The task is to find the biaxial strain in the (001) plane at which the mean nearest-neighbour distance of TiO2 (P4_2/mnm) reaches 1.8944 Å, within 0.0030 Å. Each run is a Buckingham calculation in LAMMPS 22 Jul 2025. The workflow accepts -3, -2, -1 and 0 % as settings and no others.

The first run, at 0 %, gives 1.9271 Å. The current value is too high. Since stretching a crystal usually moves its atoms apart, the next run uses -1 %, which gives 1.9098 Å. The last two runs define a straight line that meets the target at about -1.9 %. The nearest possible setting, -2 %, yields 1.8929 Å. The target of 1.8944 Å is met within the tolerance after three runs.

The complete sequence of runs, as performed, is given in the table that follows.

| strain (%) | mean nearest-neighbour distance (Å) |
|---|---|
| 0 | 1.9271 |
| -1 | 1.9098 |
| -2 | 1.8929 |